## Matching a required mean nearest-neighbour distance within crystals of space group R3m

Candidates: 8 crystals of space group R3m. The mean nearest-neighbour distance of each is calculated in turn with revPBE in SIESTA until one reaches 2.00 Å within 0.02 Å.

Each candidate's mean atomic mass is available in advance, as listed:

| candidate | mean atomic mass (u) |
|---|---|
| LaCuPCl | 67.22 |
| ZnCuO2 | 40.23 |
| LaCuAsCl | 78.21 |
| AlIn4As2N3 | 67.81 |
| LaCuSbCl | 89.92 |
| LaCuNCl | 62.98 |
| AlIn4P2N3 | 59.02 |
| GaInSbAs | 95.31 |

Among crystals of space group R3m, mean atomic mass and mean nearest-neighbour distance mostly rise together in earlier results: a higher mean atomic mass goes with a larger mean nearest-neighbour distance. The search uses this.

Starting with AlIn4P2N3, the calculated mean nearest-neighbour distance is 2.24 Å. The last value is too high. Moving to a lower mean atomic mass, the next candidate is ZnCuO2, with 40.23 u. It gives 1.99 Å. This crystal satisfies the requirement, so no further candidates are checked. Total: two runs.